At which biaxial strain in the (001) plane does the maximum atomic spin moment of MnS2 (Pnnm) come to 1.625 μB, within 0.020 μB? I tried to answer this with PBE calculations in VASP. The settings available to me were limited to 0, +1.5, +3 and +4.5 %.

The first calculation, at 0 %, comes out at 1.288 μB. Because I had started at an extreme setting and fallen short, there was only one direction left to go. I moved to +1.5 % and obtained 1.364 μB. I moved the right way but fell short, so next came +3 %, which gives 1.472 μB. Fitting a straight line to the last two runs points to about +5.1 %. The nearest setting, +4.5 %, gives 1.629 μB. This falls within the tolerance, and I stopped there.